The target is a longitudinal speed of sound of 7.68 km/s for Ti3VO8 (C2/m), with a tolerance of 0.10 km/s. We vary the share of Ti replaced by Hf and calculate each setting with SevenNet-l3i5 in SevenNet. Only the settings 0, 33.3, 66.7 and 100 % can be computed, and the search is restricted to these values.

We start at 66.7 % and obtain 6.94 km/s. Too low so far. We need a second point to see the trend, and a run at 100 % gives 6.32 km/s.

From the last two runs, a linear estimate gives about 27 %. At 33.3 %, the nearest available setting, the result is 7.74 km/s. This meets the target of 7.68 km/s within the tolerance, so no further runs are needed.